**Search over share of Si replaced by Bi for a chosen mean nearest-neighbour distance of Si (Pm-3m)**

At which share of Si replaced by Bi does the mean nearest-neighbour distance of Si (Pm-3m) come to 2.5150 Å, within 0.0400 Å? The search answers this with PET-OMat-S calculations in UPET 0.3.1. Calculations are available only at 0, 25, 62.5, 87.5 and 100 %.

At 62.5 %, the first run gives 3.0445 Å.
The target is lower than this. To learn which way to go, a second run is made at 100 %. It yields 3.2800 Å.
This step went in the wrong direction. A run on the other side, at 25 %, gives 2.7688 Å.
The direction is right, the step too short. The next setting is 0 %. It yields 2.5269 Å.
The target of 2.5150 Å is met at 0 %, with 2.5269 Å. In total, four runs were needed.

The runs described above are listed below in the order in which they were made.

```
share replaced (%),mean nearest-neighbour distance (Å)
62.5,3.0445
100,3.2800
25,2.7688
0,2.5269
```